This page records a search for the biaxial strain in the (001) plane that brings the minimum direct gap of MgCdF4 (Cmmm) to 4.327 eV (tolerance 0.005 eV), using PBEsol as implemented in VASP 6.6.1. The available settings are limited to -0.5, 0, +0.5 and +1 %.

The first run, at 0 %, gives 4.311 eV. This is below the target. Since a single run does not show which direction to take, a second run is made at +1 %, giving 4.255 eV. A straight line through the last two runs reaches the target at about -0.29 %. The nearest available setting, -0.5 %, gives 4.337 eV. The target of 4.327 eV lies between the results for -0.5 % and 0 %, which are neighbouring settings, but neither result falls within the tolerance. The closer of the two is -0.5 %, with 4.337 eV. Linear interpolation between the two results places the target at about -0.31 %.